Locating a given minimum direct gap among crystals that contain tin

Among 12 crystals that contain tin, a crystal with a minimum direct gap of 1.028 eV, to within 0.040 eV, was sought. Candidates were calculated one after another with r2SCAN+D3(BJ), using GPAW 26.7.0.

Values of the formation energy for each candidate were available from earlier calculations and are listed in the following table.

```
candidate,structure,formation energy (eV/atom)
GeSnSe3S,Pm,-0.323
Ti2Sn3Se5S5,Cm,-0.859
ZrHfSnSe6,P3m1,-1.195
Sn2Se3S,P2/m,-0.479
SnSeS,P2_1/m,-0.520
SnPbS4,P3m1,-0.390
PtSn2S6,C2/m,-0.592
Sn3Se4S2,P-1,-0.496
ZrSnS4,P-3m1,-1.251
PtSnS4,P2/m,-0.577
PtSnS4,P3m1,-0.549
PtSnS4,C2/m,-0.570
```

Earlier work on crystals that contain tin had shown a general tendency for a higher formation energy to accompany a smaller minimum direct gap, and the search followed this tendency.

The search began with Sn2Se3S, which gave a minimum direct gap of 1.201 eV.

The value lay above the target, so the search moved to a higher formation energy. For GeSnSe3S, with -0.323 eV/atom, the calculation gave 0.567 eV.

By a linear estimate from the two latest results, the target corresponds to a formation energy of about -0.436 eV/atom. The closest remaining candidate, SnPbS4 at -0.390 eV/atom, yielded 1.017 eV.

The value agreed with the target of 1.028 eV, so this crystal was taken as the one sought.